To find the pressure that gives Si2Ge (Imm2) a density of 3.451 g/cm³ (within 0.004 g/cm³), we ran a series of PET-OMAD-S calculations in UPET. Keep in mind that the calculations are available at 0, 0.5, 1 and 2 GPa and at no other settings.

Starting at 0 GPa, we obtain 3.429 g/cm³. At this point the result is too low. It is known that pressure raises the density. Following that, the next run uses 1 GPa, and the value there is 3.471 g/cm³.

A linear estimate from the last two runs puts the target near 0.52 GPa. We run at 0.5 GPa, the closest available setting, and get 3.450 g/cm³. This is acceptably close to the target of 3.451 g/cm³, so the search is complete.

Below is the complete list of runs, kept in the order in which they were done.

```json
[
  {"pressure (GPa)": 0, "density (g/cm³)": 3.429},
  {"pressure (GPa)": 1, "density (g/cm³)": 3.471},
  {"pressure (GPa)": 0.5, "density (g/cm³)": 3.450}
]
```